At what pressure does the band gap of Ba2TiSnO6 (P4/mmm) come to 1.960 eV, give or take 0.005 eV? This search answers the question with LDA calculations run in SIESTA 5.4.2. Runs are available at 0, 2.5, 5 and 10 GPa and at no other settings.

The first run, at 0 GPa, gives 1.858 eV. With the starting setting at the edge of what is available and its result below the target, the search can only proceed in one direction. It moves to 2.5 GPa, where the calculation returns 1.885 eV. The linear estimate from the last two runs is about 9.4 GPa. The nearest setting we can use is 10 GPa, and it gives 1.958 eV. So 10 GPa is the setting we were looking for. It gives 1.958 eV, close enough to 1.960 eV.